### BiAsO4 (I4_1/a): finding the biaxial strain in the (001) plane that gives the wanted mean nearest-neighbour distance

The task: find the biaxial strain in the (001) plane at which BiAsO4 (I4_1/a) has a mean nearest-neighbour distance of 1.806 Å, within 0.001 Å. We use PET-MAD-S 1.6+D3(BJ) in UPET for each run. Keep the available settings in mind. They are -2, -1, 0, +1 and +2 %, and nothing in between.

The first run, at 0 %, gives 1.819 Å.

The last value was too high. Since stretching a crystal usually moves its atoms apart, the right move is toward −1 %. The result there is 1.812 Å.

A straight line through the last two runs reaches the target at about −1.9 %. The nearest available setting is −2 %. It gives 1.806 Å.

The search ends here, after three runs, since this result meets the target within the tolerance.